### Exercise: setting the lattice parameter c of MgZnO2 (P-4m2) by changing the share of Mg replaced by Hg

In this exercise, we look for the share of Mg replaced by Hg at which MgZnO2 (P-4m2) has a lattice parameter c of 4.49 Å, to within 0.04 Å. The calculations use MACE-MPA-0+D3(BJ) in MACE 0.3.16. The settings you can choose from are 0, 33.3, 66.7 and 100 %, and nothing in between can be run.

Starting at 66.7 %, we obtain 4.88 Å.

That is too high. One run does not show which way to go, so the second run is at 100 %. It gives 5.24 Å.

A linear estimate based on the last two runs points to about 31 %. We take the nearest available setting, 33.3 %, which gives 4.67 Å.

Drawing a straight line through the last two results, we expect the target at about 12 %. We run at the closest available setting, 0 %, and get 4.46 Å.

That meets the target of 4.49 Å within the tolerance, and the search ends.